The task was to set the biaxial strain in the (0001) plane so that W4Se5S3 (P3m1) had a minimum direct gap of 1.37 eV, within 0.03 eV. Calculations with LDA in SIESTA 5.4.2 answered it. Before these calculations, the structures were relaxed with r2SCAN+D3(BJ). Runs were possible only at -2, -1, 0, +1 and +2 %.

First we tried +2 %. That gave 0.84 eV.

The first run had used the setting at one end of the range. Its result was too low. Only settings on one side were left. The next was 0 %. It gave 1.08 eV.

A linear estimate put the target at about −2.4 %. The next run used −2 %, the nearest setting. Result: 1.38 eV.

This lay within the tolerance of the target, so we stopped.